I look for the biaxial strain in the (001) plane at which the in-plane stress of Bi4BrCl3O4 (Amm2) comes to -4.374 GPa, within 0.400 GPa, using SevenNet-0+D3(BJ) in SevenNet. The available settings are -3, -1.5, +1.5 and +3 %, and I have no runs between them.

The run at +1.5 % comes first and gives 1.798 GPa. So far the result is too high, and more stretching needs more tensile stress. I therefore tried -1.5 % next and got -1.970 GPa. A linear estimate from the last two runs puts the target near -3.4 %, so I run at -3 %, the closest available setting. It gives -4.254 GPa. This is within the tolerance, so I stopped after three runs.

The following table gives every run from the steps above, listed in the order I ran them.

```
strain (%)	in-plane stress (GPa)
1.5	1.798
-1.5	-1.970
-3	-4.254
```